Finding a crystal with a set volume per atom among crystals of space group R-3m

Here the question was which of 12 crystals of space group R-3m reaches a volume per atom of 9.5 Å³, to within 0.5 Å³. The candidates were done one after another with SevenNet-l3i5 in SevenNet.

The mean atomic mass of every candidate was known beforehand. Here it is:

| candidate | mean atomic mass (u) |
|---|---|
| MnTe | 91 |
| Cd2AuPtGe2 | 127 |
| Ga2Fe3Co3 | 60 |
| Li2Pd3SeO8 | 39 |
| LaLu3Zr4O14 | 57 |
| ZrHfN2 | 74 |
| Ba2PCl | 85 |
| ZrCr3N4 | 38 |
| EuCuO2 | 62 |
| ScGaIn2N4 | 50 |
| CuW | 124 |
| CoRh | 81 |

The choice is guided by earlier results for crystals of space group R-3m: in those, a higher mean atomic mass mostly came with a larger volume per atom.

The search begins with Li2Pd3SeO8. Its volume per atom is 12.1 Å³.

Too high, so the next choice is a crystal whose mean atomic mass is lower. That is ZrCr3N4, at 38 u, and it comes out at 9.7 Å³.

That is close enough to 9.5 Å³, so the search stops with this crystal.